Question: at which biaxial strain in the (001) plane does the density of YSc2N3 (I4/mmm) reach 4.574 g/cm³, within 0.008 g/cm³? We answer this with BLYP calculations in Quantum ESPRESSO. The list of possible settings is fixed: 0, +0.8, +1.6 and +2.4 %. Runs at other settings are not possible.

Run 1 is at 0 % and gives 4.678 g/cm³. The search stands at a value that is too high. It is known that stretching a crystal usually lowers its density. Following that, the next setting is +1.6 %. It gives 4.574 g/cm³. That is within the tolerance of the target. The search ends here.